# Finding the biaxial strain in the (0001) plane that gives CaSb2O6 (P-31m) a target density

Goal: the biaxial strain in the (0001) plane at which CaSb2O6 (P-31m) has a density of 5.439 g/cm³, within 0.010 g/cm³. Calculations with PBEsol in Quantum ESPRESSO 7.5. Runs are possible only at -4.5, -3, -1.5 and 0 %.

At 0 % the result is 5.206 g/cm³. So far the value is too low. It is known that stretching a crystal usually lowers its density, so the next run uses -3 % and gives 5.362 g/cm³. The last two points, joined by a straight line, give about -4.5 %. Closest available is -4.5 %, giving 5.444 g/cm³. The target of 5.439 g/cm³ is met within tolerance, so the search stops here.